Using UPET 0.3.1 with PET-OMAD-S, the search determines the share of Mg replaced by Ca at which the volume per atom of Mg2Ge (antifluorite) equals 29.109 Å³, within a tolerance of 0.400 Å³. Runs are possible only at the following settings: 0, 12.5, 50, 75 and 100 %.

At 0 %, the starting point, the result is 21.428 Å³. With the starting setting at the edge of what is available and its result below the target, the search can only proceed in one direction. It moves to 12.5 %, where the calculation returns 22.440 Å³. The linear estimate from the last two runs is about 95 %. Taking the nearest available setting, 100 %, the calculation gives 29.979 Å³. The results at 12.5 % and 100 % lie on opposite sides of the target. The run at 75 %, placed between them, returns 28.185 Å³. Between 75 % and 100 %, two neighbouring settings, the result crosses the target of 29.109 Å³, although neither run lands within the tolerance. The workflow reports 100 % as the closest, with 29.979 Å³, and notes that interpolating linearly between the two results gives about 88 %.